Task: find the biaxial strain in the (001) plane at which GeO2 (rutile) has a minimum direct gap of 1.676 eV ± 0.006 eV, using rSCAN in GPAW 26.7.0. All crystal structures had been relaxed with PBE before these calculations. Calculations are limited to the settings 0, +0.75, +1.5 and +2.25 %.

The first run, at 0 %, gives 1.733 eV.

Since the first run, at an extreme setting, came out too high, the search can only move in one direction. +1.5 % is next and yields 1.636 eV.

A straight line through the last two results points to roughly +0.88 %. We take +0.75 %, the nearest setting available, and get 1.680 eV.

The result is close enough to 1.676 eV, and the search ends here.

Table of the runs described above, in the order made:

```
strain (%)  minimum direct gap (eV)
0                             1.733
1.5                           1.636
0.75                          1.680
```